**Tuning the lattice parameter a of CuCl2 (single layer) by changing the share of Cl replaced by Br**

We searched for the share of Cl replaced by Br at which CuCl2 (single layer) had a lattice parameter a of 3.351 Å, allowing a deviation of 0.006 Å. All runs used PBEsol in the unnamed plane-wave code. We could only run calculations at 0, 25, 50, 75 and 100 %, so we limited the search to these settings.

As a starting point we chose 25 %. The result was 3.316 Å. Too low. One run did not tell us the direction, so we made a second one at 75 % and got 3.386 Å.

Using a linear estimate from the last two runs, we expected the target at about 50 %. The run at 50 %, the nearest available setting, gave 3.348 Å. Since this was close enough to the target of 3.351 Å, no further runs were needed.